Setting the band gap of BeO (P4_2/mnm) through the thickness of a film with (101) faces

Search over thickness of a film with (101) faces for BeO (P4_2/mnm), target band gap 5.297 eV within 0.010 eV, using SOGGA in VASP. Only 4.6, 7, 9.3 and 11.6 Å are available as settings.

Start at 9.3 Å, giving 5.518 eV. Too high, and the direction is not yet known, so a second run at 7 Å: 5.434 eV. Right direction, not far enough. Next 4.6 Å: 5.293 eV. This lies within tolerance. No further runs are needed.